Using VASP and PBEsol, we look for the biaxial strain in the (001) plane at which the calculated mean nearest-neighbour distance of Sn (Imma) equals 2.9711 Å, allowing a deviation of 0.0070 Å. The set of possible settings is fixed: runs can be made at -4.5, -3, -1.5 and 0 %, but not at any other value.

At 0 %, where we start, the calculation gives 3.0178 Å.

Since the value is too high and stretching a crystal usually moves its atoms apart, there is no need to test settings on the other side. The next run, at −1.5 %, produces 2.9740 Å.

Since the value now falls within the tolerance, no further runs are needed, and the search finishes after two runs.